# The biaxial strain in its plane required for a prescribed minimum direct gap in In2SeS (single layer)

For In2SeS (single layer), I determine with PBE calculations in GPAW 26.7.0 the biaxial strain in its plane at which the minimum direct gap comes to 1.57 eV within 0.01 eV. I could only run calculations at 0, +0.5, +1 and +1.5 %, so the answer is restricted to these settings.

A first calculation at 0 % results in 1.64 eV. I began at an extreme of the setting range and obtained a value above the target. That left settings on one side only, and I continued with +1 %, which yielded 1.49 eV.

Following a straight line through the last two runs, the target should lie near +0.47 %. The nearest available setting, +0.5 %, gives 1.57 eV. This matches the target of 1.57 eV within the tolerance, so I stopped the search after three runs.